To find the pressure that gives AgCl (rock salt) a refractive index of 2.32 (within 0.01), I ran a series of PBE calculations in VASP 6.6.1. Runs can be set up at 0, 2, 4, 6 and 8 GPa, but not at any setting other than these.

The first calculation is at 0 GPa and yields 2.22. The first run used a setting at one end of the range, and its value came out too low. That leaves only the settings on one side, so the next run uses 4 GPa. It gives 2.28.

A linear estimate based on the last two runs suggests 6.7 GPa. The closest setting is 6 GPa, and the calculation there gives 2.30. Drawing a straight line through the last two points puts the target near 8.0 GPa. I used 8 GPa, the closest available setting, and got 2.32. That is within tolerance of the target, so the search stops here.